### Finding the biaxial strain in the (0001) plane that gives Ir (hcp) a chosen mean nearest-neighbour distance

Here the mean nearest-neighbour distance of Ir (hcp) should come out at 2.67 Å, within 0.01 Å. The unknown is the biaxial strain in the (0001) plane. We search for it with PBE runs in VASP. Bear in mind that the runs are limited to -3, -2, -1 and 0 %.

Run one, at 0 %, returns 2.74 Å. The result so far is too high. Physics gives a guide here: stretching a crystal usually moves its atoms apart. Following it, we choose -1 % and obtain 2.72 Å. Fit a straight line to the last two points. It meets the target at about -3.5 %. So the next run is at -3 %, the nearest setting, and gives 2.67 Å. That is close enough to 2.67 Å. The search stops after three runs.